For Al6NiCu (P-6m2), the aim is to find the pressure at which the volume per atom becomes 13.8 Å³, within 0.1 Å³. This was done with LDA, using VASP 6.6.1. Keep in mind that we can run it at 0, 3, 6 and 12 GPa, and at no other setting.

The first run was at 12 GPa, with a result of 13.2 Å³. Up to now the value is too low. It is known that pressure lowers the volume per atom. Following that, the search moves on to 3 GPa, where the result is 14.1 Å³.

A linear estimate from the last two runs gives about 6.0 GPa. The next run was therefore at 6 GPa, the nearest available setting, with a result of 13.8 Å³. This result is close enough to 13.8 Å³, so no further runs are needed. The search took three runs in total.